Tuning the mean nearest-neighbour distance of ZrTi3O8 (P2/m) through the biaxial strain in the (010) plane

We searched for the biaxial strain in the (010) plane that gave ZrTi3O8 (P2/m) a mean nearest-neighbour distance of 1.9492 Å, within 0.0020 Å. The calculations used SevenNet-l3i5+D3(BJ) in SevenNet. We could run the calculations at -3, -2, -1 and 0 % and at no other settings.

The first run was at 0 %. It gave 1.9798 Å.

So far the result was too high. It is known that stretching a crystal usually moves its atoms apart. That pointed to −1 % as the next setting. The run gave 1.9642 Å.

The linear estimate from the last two runs was about −2.0 %. The nearest setting we could use was −2 %. There the value was 1.9498 Å.

That fell within the tolerance. No further run was needed.

Here is the full record of runs, from first to last.

```
strain (%),mean nearest-neighbour distance (Å)
0,1.9798
-1,1.9642
-2,1.9498
```